To identify which of 14 crystals of three elements had a minimum direct gap of 4.16 eV within 0.10 eV, the candidates were calculated individually with PBEsol in GPAW 26.7.0 with local orbitals. Values of the mean atomic mass, already known for every candidate, are given in the table below.

```
candidate     structure  mean atomic mass (u)
SnSiO4           C222_1                 35.13
ZnSnP2            I-42d                 61.51
ZrTiO4           I4_1/a                 33.85
ZrCoBi     half-Heusler                119.71
In4AsP3           I-42m                 78.39
ZnCdSe2            P3m1                 83.93
GeC3O8               C2                 19.72
ZnSnO3             C2/m                 46.42
NbCu3S4           P-43m                 51.47
NbCu3Se4          P-43m                 74.93
SnCO4                Cc                 32.45
NbNO             P2_1/c                 40.97
ScBiO3              R3c                 60.39
CuBSe2            I-42d                 58.07
```

In earlier results for crystals of three elements, crystals whose mean atomic mass was higher mostly had a smaller minimum direct gap. Candidates were chosen with this in mind. For NbCu3Se4, the first candidate, the calculated minimum direct gap was 1.77 eV. As the value fell short of the target, the next candidate was GeC3O8, whose mean atomic mass was lower at 19.72 u. The result was 4.15 eV. The crystal was therefore the one sought, and the search concluded.